## Setting the transverse strain of Li4TiO4 (Cmcm) by strain along [001] under uniaxial stress

For Li4TiO4 (Cmcm), the strain along [001] under uniaxial stress is sought that brings the transverse strain to -0.41 %, within 0.04 %, using rigid-ion Morse calculations in LAMMPS. Calculations are available only at -1, -0.5, +0.5 and +1 %.

The first run, at -0.5 %, gives 0.19 %.

The current value is too high, and a crystal that is stretched in one direction usually shrinks across it. This points to +1 % as the next setting. It gives -0.39 %. This matches the target within the tolerance. The search ends here, after two runs.